You wanted to know what share of F replaced by Br brings the volume per atom of KF (rock salt) to 24.7 Å³, give or take 0.8 Å³. I ran PBEsol calculations in VASP to find out. We can run at 0, 25, 50, 75 and 100 %, but not at anything in between or beyond those.

I started at 100 %, which gave 35.2 Å³. The first run used a setting at one end of the range, and its result was too high. That leaves only the settings on one side, so I tried 50 % next, which gave 28.9 Å³. Fitting a straight line to the last two runs points to about 17 %. The run at 25 %, as close to that as the settings allow, gave 24.5 Å³. So 25 % does the job, giving 24.5 Å³ against the target of 24.7 Å³, and it took three runs.